Control of the density of HfS2 (CdI2 type) through the share of S replaced by Se

To find the share of S replaced by Se that gives HfS2 (CdI2 type) a density of 6.26 g/cm³ within 0.07 g/cm³, I ran a series of PBE+D3(BJ) calculations with VASP. Only a fixed set of settings could be run, namely 0, 12.5, 50, 75 and 100 %.

The starting point was 75 %, where the value came out as 7.34 g/cm³.
The value was too high. Since one run alone does not indicate the direction, a second run followed at 100 %, giving 7.69 g/cm³.
Moving in that direction increased the distance from the target, so the next setting was 50 %, on the other side. It gave 6.98 g/cm³.
The direction was correct, the distance not. At 12.5 %, further along, the result was 6.43 g/cm³.
The last two runs, joined by a straight line, point to about 1 %. I therefore calculated at 0 % and obtained 6.24 g/cm³.
With this value inside the tolerance, I ended the search, having made five runs.